This memo records a search among 13 crystals that contain tantalum for a mean nearest-neighbour distance of 1.93 Å within 0.03 Å, calculating one candidate at a time with SevenNet-0 in SevenNet.

The table below gives the mean atomic mass of every candidate, which is known beforehand.

| candidate | structure | mean atomic mass (u) |
|---|---|---|
| TaO2F | P4/mmm | 57.99 |
| TaPb2BiO6 | R-3 | 90.03 |
| TaAlO4 | Pnc2 | 45.32 |
| TaSbSe5 | Cmcm | 99.65 |
| Sr2TaBiO6 | P4/mmm | 66.12 |
| ScTaNb2Mn2 | Imm2 | 86.93 |
| Ta4N | Pm-3m | 147.56 |
| TaW2Mo2 | I4/mmm | 148.11 |
| TaNbW2 | Heusler | 160.38 |
| Ta4Al11Ni | C222 | 67.46 |
| Ta2C | R-3m | 124.64 |
| ZrTaSiC | R3m | 78.07 |
| TaCo3 | R-3m | 89.44 |

Within crystals that contain tantalum, earlier results link a higher mean atomic mass to a larger mean nearest-neighbour distance in most cases. The selection relies on this.

The search starts with TaO2F, which gives 1.97 Å. To bring the value down, a crystal with a lower mean atomic mass is taken: TaAlO4, at 45.32 u. Its result is 1.91 Å. This crystal meets the target of 1.93 Å within tolerance. The search ends after two runs.